The task here is to find, among 13 films that contain gallium, a crystal whose electron affinity is 4.60 eV within 0.05 eV. Each candidate is calculated in turn with PBE in GPAW. We begin from the band gap of the candidates, taken from earlier calculations and given in the table that follows.

| candidate | crystal structure | film | band gap (eV) |
|---|---|---|---|
| AlGaSbAs(11-20) | P3m1 | 4.2 Å | 1.65 |
| GaAlAs2(100) | P-4m2 | 10.2 Å | 0.81 |
| AlGa5N6(10-10) | P31m | 4.8 Å | 1.29 |
| Cs2GaAgCl6(11-20) | P-3m1 | 11.1 Å | 2.18 |
| Ga2BAs3(100) | Imm2 | 5.7 Å | 0.23 |
| Al2Ga2InAs5(010) | Cm | 4.1 Å | 1.75 |
| GaAlSb2(11-20) | R3m | 11.0 Å | 0.61 |
| AlGa5As6(010) | Cm | 18.3 Å | 0.83 |
| Ga2PN(11-20) | R3m | 3.6 Å | 2.49 |
| Ga4InAs5(100) | Imm2 | 6.2 Å | 0.44 |
| GaCuSe2(110) | I-42d | 10.0 Å | 0.91 |
| GaAuTe2(11-20) | R3m | 6.8 Å | 0.26 |
| GaCuTeSe(010) | Cc | 4.2 Å | 1.48 |

The search is guided by a trend seen in earlier results for films that contain gallium, namely that those with a larger band gap mostly have a smaller electron affinity.

1. We begin with AlGaSbAs(11-20), whose electron affinity comes out at 3.71 eV.
2. The result lies below the target, and we therefore turn to a crystal with a smaller band gap: GaAuTe2(11-20), whose band gap is 0.26 eV. It gives 4.56 eV.

This crystal therefore meets the target of 4.60 eV within the tolerance, and the search ends after two runs.